**Single layers screened for a given effective hole mass**

This search looked among 8 single layers for one with an effective hole mass of 0.463 mₑ, within 0.100 mₑ, calculating one candidate after another with rSCAN in GPAW. These calculations used structures relaxed previously with r2SCAN. For each candidate the band gap was known from earlier calculations, as listed in the following table.

```
candidate  band gap (eV)
Zr3TeSeS4            1.0
InI3                 2.2
InS                  2.2
HfSn3S8              1.2
TiSn3S8              0.8
Ge3TeSeS4            0.4
Hf3TeSeS4            1.1
In4SeS3              2.1
```

For single layers, a larger band gap had mostly gone with a larger effective hole mass in earlier results, and this was used to decide which candidate to try.

First, Hf3TeSeS4 was calculated: 0.263 mₑ. Since the value fell short of the target, HfSn3S8, with its larger band gap of 1.2 eV, was taken next, giving 0.379 mₑ. The crystal sought had been found, after two runs.